Dependence of the distance to the site's neighbours of NbGa3 (I4/mmm) on share of Nb replaced by Mo

This section determines the share of Nb replaced by Mo required for NbGa3 (I4/mmm) to reach a distance to the site's neighbours of 2.8067 Å within 0.0010 Å. All runs were performed in the unnamed code at the PBEsol level. Calculations are available only at 0, 6.25, 11.11 and 20 %.

The search was started at 20 %, where a value of 2.7864 Å was obtained. The first run was made at the extreme end of the available settings, and its result was too low. Only settings on one side therefore remain, and 11.11 % was taken next. It gave 2.7934 Å. The last step went in the right direction but not far enough, so the next run was made further on, at 6.25 %. It gave 2.7946 Å. This moved towards the target without reaching it. Continuing in the same direction, 0 % gave 2.8060 Å. The required value of 2.8067 Å is reproduced within the tolerance. No further settings were tried.